The question here was which of the 15 crystals of space group P4/mmm reaches a Young's modulus of 65 GPa to within 9 GPa. I used PET-OMAD-S in UPET and calculated the candidates one after the other. From earlier calculations, I already knew the mean nearest-neighbour distance of each candidate. These values are listed here:

```json
[
  {"candidate": "InAg6Sn", "mean nearest-neighbour distance (Å)": 2.93},
  {"candidate": "Mg2CdPI2Cl", "mean nearest-neighbour distance (Å)": 2.81},
  {"candidate": "Ta2Al5Ag", "mean nearest-neighbour distance (Å)": 2.74},
  {"candidate": "Ca2CdCuS4", "mean nearest-neighbour distance (Å)": 2.71},
  {"candidate": "SrCaS2", "mean nearest-neighbour distance (Å)": 2.91},
  {"candidate": "ZnPd", "mean nearest-neighbour distance (Å)": 2.63},
  {"candidate": "LaSnPb2", "mean nearest-neighbour distance (Å)": 3.42},
  {"candidate": "Cs2AuPBr6", "mean nearest-neighbour distance (Å)": 2.81},
  {"candidate": "YSc2AlN4", "mean nearest-neighbour distance (Å)": 2.09},
  {"candidate": "GaInTe2", "mean nearest-neighbour distance (Å)": 2.99},
  {"candidate": "LiZnPt6", "mean nearest-neighbour distance (Å)": 2.71},
  {"candidate": "Cs2ScCuBr6", "mean nearest-neighbour distance (Å)": 2.80},
  {"candidate": "Ti2RuMo", "mean nearest-neighbour distance (Å)": 2.66},
  {"candidate": "AlGaRu2", "mean nearest-neighbour distance (Å)": 2.58},
  {"candidate": "CsAu4Se3", "mean nearest-neighbour distance (Å)": 2.77}
]
```

Among crystals of space group P4/mmm, a larger mean nearest-neighbour distance mostly goes with a lower Young's modulus, according to earlier results. This helped me decide which candidate to try. For SrCaS2, the first candidate, I got a Young's modulus of 88 GPa. Because the result was too high, I looked for a larger mean nearest-neighbour distance and chose GaInTe2 at 2.99 Å. I got 50 GPa. Using the last two results for a linear estimate, I expected the target at a mean nearest-neighbour distance of about 2.96 Å. Among the remaining crystals, InAg6Sn with 2.93 Å was the nearest, and its result was 59 GPa. I took this crystal as the answer, having made three runs.